Among 10 crystals of three elements, the aim was to find one with a maximum zone-centre phonon frequency without LO shift of 258 cm⁻¹ within 10 cm⁻¹. The maximum zone-centre phonon frequency without LO shift was calculated for one candidate at a time with PET-OMAD-S in UPET.

For all candidates, the mean atomic mass had been determined previously. The values are listed below.

| candidate | mean atomic mass (u) |
|---|---|
| In2TeS (R-3m) | 97 |
| AlGa2As3 (I-4m2) | 65 |
| YCu2Sn (Heusler) | 84 |
| Sc3GaGe (Pm-3m) | 55 |
| TaW2Mo (Cmm2) | 161 |
| Ga5InP6 (P3m1) | 54 |
| HfSi3C4 (Amm2) | 39 |
| GaTlSe2 (I4/mcm) | 108 |
| Sc2PdPt (Heusler) | 98 |
| BaLaBi (Imm2) | 162 |

For crystals of three elements, previous results indicated that a higher mean atomic mass was mostly accompanied by a lower maximum zone-centre phonon frequency without LO shift. This trend was used to choose the next candidate.

A first calculation for BaLaBi yielded a maximum zone-centre phonon frequency without LO shift of 101 cm⁻¹.

As the last result was too low, the search moved to a lower mean atomic mass and took GaTlSe2 (108 u), giving 264 cm⁻¹.

With this result, the crystal that was looked for had been found.